### Identifying, among crystals that contain copper, a crystal with a specified effective electron mass

The aim here is to identify, among 13 crystals that contain copper, a crystal whose effective electron mass equals 0.147 mₑ within 0.030 mₑ. Candidates are calculated one after another with r2SCAN in the unnamed plane-wave code.

Previous calculations supply the following values of the minimum direct gap for the candidates.

| candidate | structure | minimum direct gap (eV) |
|---|---|---|
| NaCuH2S2 | C2 | 2.9 |
| Al2CuAgTe4 | I-42m | 1.0 |
| Ba2Cu2O3 | C2/m | 2.4 |
| TaCu3S4 | I-42m | 0.9 |
| CdCuAgSiTe4 | I-4 | 0.6 |
| ZnAlCuSe3 | Cm | 1.1 |
| Cs2CuAgO2 | C2/m | 1.5 |
| ZrZnCu2Se4 | I-42m | 1.0 |
| MgCu2SiSe3S | Cm | 1.5 |
| CdCuAgSiS4 | I-4 | 1.3 |
| Al3CuP2Te2 | P-4m2 | 0.9 |
| ScGaCu2S4 | I-42m | 1.4 |
| CuAgBr2 | P3m1 | 0.7 |

In earlier results for crystals that contain copper, the minimum direct gap and the effective electron mass mostly rise together, those with a larger minimum direct gap having a larger effective electron mass. This serves as a guide to the choice.

CdCuAgSiS4 is calculated first and gives 0.209 mₑ. Since the value exceeds the target, the next candidate should have a smaller minimum direct gap. The choice falls on ZnAlCuSe3 (1.1 eV), which gives 0.141 mₑ. This identifies the crystal sought, and the search concludes after two runs.